## A target electron affinity among films that contain lithium

Goal: an electron affinity of 4.86 eV (tolerance 0.09 eV) among 8 films that contain lithium. Method: PBEsol in CP2K 2026.2, one candidate per run.

For each candidate, the band gap from earlier calculations is as follows.

```
candidate         crystal structure                     film  band gap (eV)
Na2Li3I5(110)                     –  10 Å, Na at the surface          3.144
LiAsSe2(110)                   C2/m                   10.9 Å          0.449
Li3Cu2I5(110)                     –  10 Å, Cu at the surface          1.341
Li3ICl2(100)                 I4/mmm                    3.9 Å          3.507
LiYS2(11-20)                   R-3m                    3.9 Å          3.022
LiInO2(001)                I4_1/amd                    7.0 Å          0.903
Li2TaSbO6(11-20)                R-3                    5.2 Å          2.630
Li2BrCl(11-20)                    –   8 Å, Cl at the surface          5.217
```

I guide the choice by a trend seen in earlier results for films that contain lithium: those with a larger band gap mostly have a smaller electron affinity.

Starting candidate: LiInO2(001), result 4.45 eV.

The result is below the target. Next came LiAsSe2(110), with a smaller band gap of 0.449 eV, which gave 4.80 eV.

This crystal is the one I was looking for.